## Search among films with (11-20) faces that contain germanium for a target electron affinity

The aim was to find which of 13 films with (11-20) faces that contain germanium had an electron affinity of 2.73 eV, within 0.05 eV. The electron affinity was calculated for one candidate at a time with r2SCAN in the unnamed plane-wave code.

Earlier calculations had already given the band gap for every candidate, as shown in the following table.

\begin{tabular}{lrrr}
\hline
candidate & crystal structure & film & band gap (eV) \\
\hline
CdGeAsP(11-20) & R3m & 8.1 Å & 0.4 \\
Ge2Sn(11-20) & P3m1 & 8.5 Å, H-capped & 1.0 \\
Si3Ge(11-20) & R3m & 7.8 Å, H-capped & 1.4 \\
Si3GeSnC3(11-20) & P3m1 & 8.3 Å & 0.3 \\
SiGe3Sn2(11-20) & P3m1 & 8.4 Å, H-capped & 1.2 \\
Si6GeC(11-20) & R3m & 3.7 Å & 0.7 \\
Ge2Sn3C(11-20) & P3m1 & 4.1 Å & 0.6 \\
GeSn4Te4Se(11-20) & R3m & 6.5 Å & 0.7 \\
MgGeN2(11-20) & P3m1 & 6.4 Å & 1.5 \\
GeSn3C2(11-20) & P3m1 & 7.6 Å & 0.4 \\
Si3Ge4C(11-20) & R3m & 3.7 Å & 0.8 \\
ZnGeN2(11-20) & R3m & 9.7 Å & 0.5 \\
SiGe(11-20) & P3m1 & 4.0 Å, H-capped & 2.4 \\
\hline
\end{tabular}

Candidates were chosen using a trend seen in earlier results for films with (11-20) faces that contain germanium, where a larger band gap mostly came with a smaller electron affinity.

CdGeAsP(11-20) was taken as the first candidate. Its electron affinity was 4.65 eV. Being too high, this pointed to a crystal with a larger band gap. The choice was SiGe(11-20), with 2.4 eV, and it gave 2.73 eV. This crystal satisfied the target within the tolerance, and no further candidates were checked.